### Looking for a target mean nearest-neighbour distance among crystals with the cubic perovskite structure

Goal: among 10 crystals with the cubic perovskite structure, find one whose mean nearest-neighbour distance is 3.1366 Å, allowing 0.0400 Å either way. We run PBE+D3(BJ) in VASP 6.6.1 for one candidate at a time. We already have the mean atomic mass for each candidate, so we list it here:

```
candidate,mean atomic mass (u)
CsTlCl3,89
AlBiO3,57
MgAgF3,38
CsPbCl3,89
CsTlBr3,115
KMgH3,13
RbZnF3,42
CsTlF3,79
CsSnBr3,98
KMgF3,24
```

To choose among the candidates, we lean on earlier results for crystals with the cubic perovskite structure. In those, a higher mean atomic mass mostly came with a larger mean nearest-neighbour distance.

The first candidate, CsTlF3, gives 2.5755 Å.

To bring the value up, we choose a crystal with a higher mean atomic mass, namely CsTlBr3 (115 u). The result is 3.1341 Å.

This crystal meets the target of 3.1366 Å within the tolerance, and the search ends.